Locating the pressure at which CuPt (P4/mmm) reaches a target lattice parameter c

The question is which pressure brings the lattice parameter c of CuPt (P4/mmm) to 3.5708 Å, within 0.0040 Å. Calculations with MEAM in LAMMPS answer it. The available settings are limited to 0, 1.5, 3, 4.5 and 6 GPa.

Run 1 at 3 GPa yields 3.5926 Å.

Pressure usually shortens the lattice parameters. With the value too high, the next run uses 4.5 GPa and gives 3.5724 Å. The result lies within tolerance. Total: two runs.